To identify, among 10 crystals that contain cadmium, a crystal with a band gap of 0.6 eV to within 0.1 eV, AM05 calculations in Elk are carried out for one candidate after another. Before these calculations, the structures were relaxed using PBE.

The candidates, together with their mean atomic mass, already known, are set out below.

| candidate | mean atomic mass (u) |
|---|---|
| Cd2TeSe (P-4m2) | 107.85 |
| CdAu3 (Cu3Au type) | 175.83 |
| ZnCd3Te4 (P-43m) | 114.13 |
| CdF2 (fluorite) | 50.14 |
| ZnCdSeS (Pmm2) | 72.21 |
| AlCd (R-3m) | 69.70 |
| CdSe (rock salt) | 95.69 |
| ZnCd3S4 (P-43m) | 66.36 |
| CdZnS2 (P-4m2) | 60.48 |
| ZnCd3Se4 (P-43m) | 89.81 |

Earlier results for crystals that contain cadmium show that those with a higher mean atomic mass mostly have a smaller band gap, and this guides the choice of candidate.

The calculation for CdF2, the first candidate, yields 2.8 eV. To lower the result, a candidate with a higher mean atomic mass is needed, and CdAu3 (175.83 u) is calculated next, giving 0.0 eV. Being too low, the result points towards a lower mean atomic mass. The choice falls on ZnCd3Te4 (114.13 u), which gives 0.6 eV. This crystal therefore meets the requirement, and the search is complete.